The task is to find the share of Nb replaced by Mo that brings the density of Ta2Nb3WC3N3 (P31m) to 12.072 g/cm³ within 0.030 g/cm³. To this end, calculations were performed with rev-vdW-DF2 in CP2K. It should be noted that results can be obtained only at 0, 33.3, 66.7 and 100 %.

The initial run was made at 100 % and produced 12.255 g/cm³. The first run used the setting at one end of the range, and its value came out too high. That leaves only the settings on one side, so 33.3 % is tried next. It gives 11.886 g/cm³. A linear estimate from the last two results places the target at about 67 %. The run was made at 66.7 %, the closest setting available, and yielded 12.075 g/cm³. This value agrees with the target of 12.072 g/cm³ within the tolerance, and the search ends here.